Goal: find which of 10 crystals that contain silicon comes to a maximum zone-centre phonon frequency without LO shift of 1016.6 cm⁻¹, within 30.0 cm⁻¹. I ran MACE-MPA-0 in MACE, one candidate after another. The table below gives the volume per atom of each candidate, taken from earlier calculations.

```
candidate   structure  volume per atom (Å³)
Si2SnPbC2        Imm2                 18.31
NbMnSi2          P2_1                 14.40
NbAlSi2O8       I-4m2                 10.07
NiPdIr2Si4         Pm                 14.03
ZrTaSi2        Pmc2_1                 16.46
BaSiSO6         F-43m                 11.10
SmAuSi         P4/nmm                 21.89
Y2Si3O9      P6_3/mcm                 13.67
CoPtRu2Si8       P4mm                 14.78
Pd6Si2Ge        P-62m                 14.83
```

In earlier results for crystals that contain silicon, the maximum zone-centre phonon frequency without LO shift is mostly lower when the volume per atom is larger. This trend guides the choice. The first candidate is NbMnSi2, and its maximum zone-centre phonon frequency without LO shift comes out as 399.6 cm⁻¹. Since the result is below the target, I picked NbAlSi2O8, with a smaller volume per atom of 10.07 Å³. Its result is 1009.6 cm⁻¹. This is the crystal I was looking for, so the search ends here.